This section records a search among 11 crystals that contain lead for one with a formation energy of −2.439 eV/atom, within 0.090 eV/atom. Each candidate was calculated in turn with PBE in Quantum ESPRESSO. Values of the mean nearest-neighbour distance from earlier calculations are available for all candidates. They are listed here.

```
candidate	structure	mean nearest-neighbour distance (Å)
Mg3PbF8	Cmmm	2.1635
MgTa2PbN4	I-4m2	2.2511
CaMoPb2O6	Fm-3m	2.1616
PtPb3S8	R-3m	2.5337
Pb5Te2Se3	C2/m	3.1285
CaPbS2	P4/mmm	2.9340
Pb7Se3S4	R3m	3.0345
ZrTiPb2O6	Amm2	2.0226
ZnPbS2	P3m1	2.4858
CdSnPbS3	Pm	2.6973
CaFe2PbO6	P4/mmm	2.0630
```

I relied on a trend seen in earlier results for crystals that contain lead: where the mean nearest-neighbour distance is larger, the formation energy is mostly higher as well.

1. My first calculation was for ZnPbS2. The result is −0.532 eV/atom.
2. Too high, so I looked for a smaller mean nearest-neighbour distance and took CaFe2PbO6 (2.0630 Å). The result is −1.552 eV/atom.
3. That is too high, so I turned next to a crystal with a smaller mean nearest-neighbour distance: ZrTiPb2O6, whose mean nearest-neighbour distance is 2.0226 Å. It gives −2.388 eV/atom.

This is the crystal sought, with a value that matches −2.439 eV/atom within the tolerance.